Finding the pressure that gives AlCu2Au (Heusler) a desired volume per atom

At which pressure does the volume per atom of AlCu2Au (Heusler) come to 13.146 Å³, within a tolerance of 0.030 Å³? To answer this, a series of PBEsol calculations was run in VASP 6.6.1. Calculations are available only at 0, 2.5, 5 and 7.5 GPa, so the answer can be given only in terms of these settings.

A first calculation at 0 GPa gives a value of 13.560 Å³. It is established that pressure lowers the volume per atom. As the value found up to this point is too high, the search continued at 5 GPa, where the calculation gave 13.161 Å³. The result is thus within the tolerance, which concludes the search after two runs.